At which strain along [1-100] under uniaxial stress does the basal-plane lattice thermal conductivity at 300 K of SiC (P3m1) reach 356.7 W/(m K), within 3.0 W/(m K)? Calculations with PET-OMAD-S in UPET answer this. Calculations are available only at the following settings: -2, -1, 0, +1 and +2 %.

The first run, at 0 %, gives 344.6 W/(m K). This lies below the target. To learn which way the value moves, we add a run at -2 %, and it gives 370.0 W/(m K).

A straight line through the last two runs reaches the target at about -1.0 %. The nearest available setting is -1 %, which gives 355.6 W/(m K). This is within the tolerance of the target, so the search ends here.